Calculations with SevenNet-0 in SevenNet were run for CdPbTeSe (R3m) to find the share of Se replaced by S giving a lattice parameter a of 7.36 Å, within 0.01 Å. Runs could be carried out only at 0, 33.3, 66.7 and 100 %.

The search began with a run at 66.7 % and a result of 7.42 Å. Because the value was too high and one run could not tell the direction, the next run was placed at 0 %. It gave 7.54 Å. The result moved further from the target, so the search switched direction to 100 %, giving 7.35 Å. This was within the tolerance, and the search ended there.